Question: at which strain along [110] under uniaxial stress does the volume per atom of SiGeSn2 (P-4m2) reach 27.791 Å³, within 0.009 Å³? Calculations with PET-OMAD-S in UPET 0.3.1 are used to answer it. Runs are possible only at the following settings: -1, -0.5, 0, +0.5 and +1 %.

Run 1 is made at 0 %. Result: 27.709 Å³. +1 % is chosen next because the value so far is too low and stretching a crystal usually gives it more volume. It gives 27.797 Å³. The result matches 27.791 Å³ within the tolerance. The search ends here. Interpolated between the calculated points, exactly 27.791 Å³ lies at about +0.932 %.